Calculations with r2SCAN in the unnamed code are used to find the pressure at which the volume per atom of Ag (P6_3/mmc) comes to 16.619 Å³, within 0.050 Å³. The available runs cover 0, 2.5, 5 and 7.5 GPa and nothing in between.

The first run, at 7.5 GPa, gives 16.315 Å³. So far the result is too low, and pressure lowers the volume per atom. That points the search toward 5 GPa, where the value becomes 16.616 Å³. The value meets the target of 16.619 Å³ within the tolerance. The search is complete after two runs.